Our question concerns Ba3Ti2SnO9 (Cmmm): which pressure yields a minimum direct gap of 2.499 eV within 0.007 eV? We proceed by running rev-vdW-DF2 calculations in VASP 6.6.1. We take the structures as relaxed with r2SCAN, a separate method from the one behind the tabulated values. Since calculations could be done at 0, 2.5, 5 and 10 GPa only, the question must be answered among these values.

At 0 GPa, the starting point, the result is 2.364 eV. 2.5 GPa comes next, because the first run sat at an extreme of the range and fell short. It gives 2.402 eV. Drawing a straight line through the last two results, we expect the target near 8.9 GPa. We therefore run at 10 GPa, the closest available setting, and obtain 2.498 eV. Since this is within the tolerance of the target value, the search is complete after three runs.